**Tuning the density of states near the Fermi level of Ni2AsBr (P-6m2) by pressure**

The question is at which pressure the density of states near the Fermi level of Ni2AsBr (P-6m2) reaches 0.521 states/eV per atom, within 0.010 states/eV per atom. I answer it with PBEsol calculations in VASP. The settings open to me are 0, 5, 10 and 15 GPa. Nothing in between can be run.

A first calculation at 0 GPa yields 0.691 states/eV per atom. The first run was at the end of the setting range, and its value was too high. With only one direction left, I moved to 10 GPa, which gave 0.522 states/eV per atom. That meets the target within tolerance. I ended the search after two runs.